This part of the data set asks which of 11 crystals of three elements has a density of 4.9 g/cm³, within 0.1 g/cm³. The density is calculated for one candidate at a time with GFN1-xTB in tblite 0.8.0.

The search uses the mean atomic mass of each candidate, already known and given in this table.

| candidate | structure | mean atomic mass (u) |
|---|---|---|
| B4P3N | Pm-3m | 18.77 |
| TiMoS4 | Cmmm | 45.34 |
| Ga4SbP3 | Amm2 | 61.70 |
| B2AsN | R3m | 27.64 |
| TiSi4C5 | P3m1 | 22.03 |
| Si5GeSn2 | Cm | 56.31 |
| Si3Ge5Sn2 | I-4m2 | 68.48 |
| GaIn2P3 | P3m1 | 65.38 |
| Si6Ge7Sn | R3 | 56.83 |
| In3AsP2 | P3m1 | 80.22 |
| Si10GeSn5 | P2 | 59.19 |

Within crystals of three elements, previous results show a link between the two properties: a higher mean atomic mass mostly means a higher density. The next candidate is chosen with this in mind.

1. TiMoS4 is calculated first, with a result of 4.0 g/cm³.
2. Too low, so the next choice is Si3Ge5Sn2, whose mean atomic mass is higher (68.48 u). The result is 4.6 g/cm³.
3. A linear estimate from the last two results places the target near a mean atomic mass of 80.05 u. The closest remaining candidate is In3AsP2, at 80.22 u. It gives 4.9 g/cm³.

This crystal meets the target of 4.9 g/cm³, which ends the search.